Adjusting the share of Ge replaced by Pb to set the formation energy of Ge3SnSe2S2 (Pm)

Using GPAW 26.7.0 with PBEsol, we search for the share of Ge replaced by Pb at which the formation energy of Ge3SnSe2S2 (Pm) comes to −0.3002 eV/atom within 0.0100 eV/atom. We can run calculations at 0, 33.3, 66.7 and 100 %, and at no other settings.

The first run, at 66.7 %, gives −0.4427 eV/atom. This is too low, and a single run does not show which way to go, so a second run follows at 33.3 %. It gives −0.3627 eV/atom. From a linear estimate based on the last two runs, the target lies at about 7 %. Running at 0 %, the nearest available setting, yields −0.2955 eV/atom. This is close enough to the target of −0.3002 eV/atom, within the tolerance, and the search ends after three runs.